A target formation energy among crystals of space group Cm

Calculations with r2SCAN+rVV10 in VASP are run on one candidate at a time to find which of 13 crystals of space group Cm has a formation energy of -0.411 eV/atom, within 0.060 eV/atom. The table gives the known mean atomic mass for every candidate.

| candidate | mean atomic mass (u) |
|---|---|
| Mg3GeO4 | 26 |
| GeSn3O4 | 62 |
| TaMoSe4 | 99 |
| WMo3Te5S3 | 100 |
| TaNbPdSe6 | 95 |
| W4Te5S3 | 122 |
| Sc4Te2SeS3 | 61 |
| Bi3SbTe3SeS2 | 127 |
| Cd4Te3S | 108 |
| W3Te5S | 136 |
| MgZn2CdSeS3 | 55 |
| NbWS4 | 67 |
| NbWTe4 | 131 |

Earlier results suggest that, within crystals of space group Cm, the formation energy is mostly higher where the mean atomic mass is higher. This informs the next choice.

1. The search starts with WMo3Te5S3, which gives -0.509 eV/atom.
2. As the value is below the target, Cd4Te3S is chosen next for its higher mean atomic mass of 108 u. It yields -0.553 eV/atom.
3. The rule of thumb fails for Cd4Te3S, whose result lies further from the target. The mean atomic mass is not the only factor. The search goes on. As the value is below the target, W4Te5S3 is chosen next for its higher mean atomic mass of 122 u. It yields -0.382 eV/atom.

This crystal is the one sought, and the search ends.